This search aimed to find the biaxial strain in the (10-10) plane that brings the band gap of LiTaO3 (R3c) to 5.558 eV, within 0.004 eV. All runs used G0W0@PBEsol in VASP 6.6.1. The crystal structures had been relaxed with r2SCAN before these calculations. Runs were only possible at -1.6, -0.8, 0, +0.8 and +1.6 %.

At 0 %, the first calculation gave 5.548 eV. The value fell short of the target. To find the direction, we added a run at +0.8 % and obtained 5.484 eV. The value moved away from the target, and the next run was placed on the other side, at -1.6 %. It gave 5.576 eV. Following a straight line through the last two points, the target should be reached near -1.13 %. We used -0.8 %, the nearest available setting, and obtained 5.559 eV. That result met the target of 5.558 eV, and no further runs were made.